Calculations with PET-MAD-S 1.6 in UPET are used to find, among 8 crystals of space group C222 that contain silicon, one whose Debye temperature equals 323 K within 6 K. One candidate is calculated at a time.

The table below lists, for each candidate, the mean nearest-neighbour distance obtained in earlier calculations.

```
candidate	mean nearest-neighbour distance (Å)
TiTa2Si6	2.5474
Ti2TaVSi8	2.4989
Ca2AuPd3Si4	2.5707
TiNb2Si6	2.5515
Ti2NbVSi8	2.5040
WMo2Si6	2.5561
TiV2Si6	2.4797
HfTi2VSi8	2.5109
```

Earlier results for crystals of space group C222 that contain silicon show that those with a larger mean nearest-neighbour distance mostly have a lower Debye temperature. This guides the choice of the next candidate.

The search starts with WMo2Si6, which gives 596 K.

To bring the result down, a crystal with a larger mean nearest-neighbour distance is chosen, namely Ca2AuPd3Si4 at 2.5707 Å, and it yields 324 K.

The search therefore ends with this crystal, having required two runs in total.